# CrFeNi2P2 (P-62m): biaxial strain in the (0001) plane needed for a given strain normal to the plane

Goal: find the biaxial strain in the (0001) plane at which the strain normal to the plane of CrFeNi2P2 (P-62m) reaches −2.40 %, within 0.30 %. Calculated with PBE in VASP. The available settings are -3, -1.5, +1.5 and +3 %. Nothing in between can be run.

At −3 % the value is 3.11 %. The result is too high. From physics, a crystal that is stretched in a plane usually gets thinner across it. So the search goes to +1.5 %. It gives −1.21 %.

From a straight line through the last two results: about +2.7 %. Nearest setting, +3 %, gives −2.49 %. That is within the tolerance. We stop here.